The aim is to find, among 11 crystals of space group Pmm2 that contain sulfur, a crystal whose bulk modulus is 69.1 GPa to within 2.0 GPa. Each candidate is calculated in turn with PBEsol using VASP. The table below lists the volume per atom for each candidate, taken from earlier calculations.

| candidate | volume per atom (Å³) |
|---|---|
| Mg3CdTeSeS2 | 26.4 |
| Mg2Cd2Te2SeS | 29.3 |
| GaCuSeS | 19.8 |
| AlGaTeS2 | 25.0 |
| Be3HgSe2S2 | 18.0 |
| Mg2ZnHgTe3S | 29.3 |
| Cd4TeS3 | 26.9 |
| AlCuSeS | 19.6 |
| InCuSeS | 22.4 |
| Mg3HgTe3S | 30.9 |
| TlCuSeS | 23.5 |

Earlier results for crystals of space group Pmm2 that contain sulfur show that those with a larger volume per atom mostly have a lower bulk modulus, which helps guide the choice of the next candidate.

Mg3CdTeSeS2 was calculated first and gives a bulk modulus of 49.9 GPa. Being too low, this calls for a candidate with a volume per atom that is smaller. InCuSeS, at 22.4 Å³, gives 69.5 GPa. This is the one we were after, which ends the search after two runs.